**Finding the biaxial strain in the (110) plane that gives BaSr2Ge3O9 (P4/mmm) the wanted density**

Goal: find the biaxial strain in the (110) plane at which BaSr2Ge3O9 (P4/mmm) has a density of 6.29 g/cm³, give or take 0.02 g/cm³. Method: PBEsol in VASP. The runs are limited to the following settings: 0, +1.5, +3 and +4.5 %.

At 0 % the result is 6.58 g/cm³. The value so far is too high. Since stretching a crystal usually lowers its density, the next run goes to +1.5 %, which gives 6.43 g/cm³.

Drawing a straight line through the last two results puts the target near +2.9 %. I ran the nearest setting, +3 %, and got 6.29 g/cm³. Close enough to the target of 6.29 g/cm³. Done after three runs.

The table below lists every run so far, oldest first.

| strain (%) | density (g/cm³) |
|---|---|
| 0 | 6.58 |
| 1.5 | 6.43 |
| 3 | 6.29 |